Biaxial strain in the (010) plane as a control on the volume per atom of Ge2SiN4 (P2_1/m)

We ask at which biaxial strain in the (010) plane the volume per atom of Ge2SiN4 (P2_1/m) reaches 12.38 Å³, within 0.03 Å³, and answer this with calculations using PET-OMat-S in UPET 0.3.1. Runs are available at 0, +1, +2 and +3 % and at no other settings.

Starting at +1 %, we find 12.17 Å³. The value so far is too low. Since stretching a crystal usually gives it more volume, the search moves to +3 %, which gives 12.57 Å³. A linear estimate places the target at about +2.1 %. Taking the nearest available setting, +2 %, we obtain 12.36 Å³. This is within the tolerance of the target value, so the search ends.